Selecting from crystals of space group P2 by band gap

The search covers 10 crystals of space group P2 and seeks a band gap of 2.92 eV, within 0.10 eV, using PBE in CP2K 2026.2 for one candidate after another. The geometries rest on a prior relaxation with PBEsol, a different method from the one used for the values.

Below, the table shows the mean atomic mass of each candidate, available beforehand.

| candidate | mean atomic mass (u) |
|---|---|
| ZrHfCoNi3Si4 | 61.7 |
| Zr2HfTiO8 | 44.7 |
| ZrTaWMoSi8 | 64.7 |
| MgZnW2O8 | 48.8 |
| MgHgW2O8 | 60.0 |
| MgHfTa2O8 | 57.7 |
| MgCdW2O8 | 52.7 |
| CoCu2Ag | 73.5 |
| NiCu2Ag | 73.4 |
| Sc5AlIn2N8 | 37.1 |

Earlier results for crystals of space group P2 show that those with a higher mean atomic mass mostly have a smaller band gap. This guides the choice of candidates.

ZrHfCoNi3Si4 comes first and gives 0.00 eV. The value is too low, so Zr2HfTiO8, with a lower mean atomic mass of 44.7 u, comes next and gives 2.95 eV. This crystal is the one the search looks for, so the search stops here.